Searching crystals that contain aluminium for a target volume per atom

Search over 14 crystals that contain aluminium. Target volume per atom: 11.445 Å³ within 0.500 Å³. Each candidate is a separate PBEsol calculation in the unnamed plane-wave code. The mean atomic mass is already known for every candidate:

| candidate | mean atomic mass (u) |
|---|---|
| Al2AgAu (P-1) | 89.70 |
| Al3GaIn2As3P3 (Cm) | 58.17 |
| Sc3AlO6 (R3) | 25.78 |
| Al7Sb3As4 (R3m) | 60.99 |
| Al4GaN5 (R-3m) | 24.77 |
| ZnAl (Fd-3m) | 46.18 |
| Sc2Al4FeGe2 (I4/mmm) | 44.33 |
| Y3ScAl4In4N12 (P3m1) | 43.62 |
| LiAlGe (I4_1md) | 35.52 |
| Al8As4P3N (R3m) | 38.90 |
| Y6AlGaN8 (C2/m) | 46.39 |
| Ti3Cr3Al2C4 (P-3m1) | 33.47 |
| Al4Sb3N (Cm) | 60.90 |
| LiAl (Fd-3m) | 16.96 |

Among crystals that contain aluminium, a higher mean atomic mass mostly goes with a larger volume per atom. This is known from earlier results. The search uses it to pick candidates. The first candidate is LiAlGe. Its volume per atom comes out as 20.340 Å³. Too high. So the next pick has a lower mean atomic mass. Al4GaN5, with 24.77 u, gives 8.502 Å³. Drawing a straight line through the last two results gives a mean atomic mass of about 27.44 u. Sc3AlO6, at 25.78 u, is the nearest candidate left. Its result is 10.693 Å³. The result is below the target. Ti3Cr3Al2C4 has a higher mean atomic mass (33.47 u) and is tried next. It gives 11.040 Å³. The target was 11.445 Å³. This crystal meets it. No further candidates are needed.